We search 11 crystals that contain indium for one with a density of states near the Fermi level of 0.79 states/eV per atom, give or take 0.02 states/eV per atom, running vdW-DF-cx in SIESTA 5.4.2 for one candidate at a time.

Earlier calculations supply the mean nearest-neighbour distance of the candidates. They appear in the following table.

```
candidate,mean nearest-neighbour distance (Å)
LiInGe (half-Heusler),2.76
AlIn2P3 (P-3m1),2.66
Zn3In2Ni3 (Pmm2),2.55
InCu2 (P-3m1),2.59
InP (WC type),2.80
BaIn (CsCl type),3.64
In4SnC2 (R3m),2.50
InBN2 (P-6m2),1.88
GaInBi2 (R-3m),3.02
Li2InPd (F-43m),2.77
BaInH3 (cubic perovskite),2.32
```

Among crystals that contain indium, a larger mean nearest-neighbour distance mostly goes with a higher density of states near the Fermi level, according to earlier results. The search uses this to pick candidates. AlIn2P3 goes first, with a density of states near the Fermi level of 0.50 states/eV per atom. We need a higher value and turn to GaInBi2, with a larger mean nearest-neighbour distance of 3.02 Å. It returns 0.61 states/eV per atom. Linear estimate: a mean nearest-neighbour distance of about 3.61 Å. Nearest remaining candidate: BaIn (3.64 Å). Result: 0.80 states/eV per atom. That settles it. This crystal is the one sought, found after three runs.